Crystals that contain silicon: selection by density

Goal: among 9 crystals that contain silicon, find one with a density of 5.31 g/cm³, within 0.30 g/cm³. Density is calculated one candidate at a time with PET-OMat-S in UPET 0.3.1. Candidates with their known mean atomic mass:

```
candidate	mean atomic mass (u)
SiGe5N8 (Cc)	35.95
VCoRuSi6 (P3m1)	42.16
SiGe3Pb4 (Pm)	134.35
Hf2TaSiC2 (P3m1)	98.34
Co3Ni2Si10 (Immm)	38.34
Si3Sn (Imm2)	50.74
Lu2FeRuSi2 (P-4m2)	93.84
Pt4SiGe (P-6m2)	146.84
CoPdRuSi6 (I4mm)	48.33
```

Earlier results on crystals that contain silicon show a trend: where mean atomic mass is higher, density is mostly higher. Candidates are chosen with this in mind. First candidate: VCoRuSi6. Density: 4.87 g/cm³. The result is below target, so CoPdRuSi6, with a higher mean atomic mass of 48.33 u, is next. It gives 5.46 g/cm³. That matches the target of 5.31 g/cm³, so this crystal is the answer. Search closed after two runs.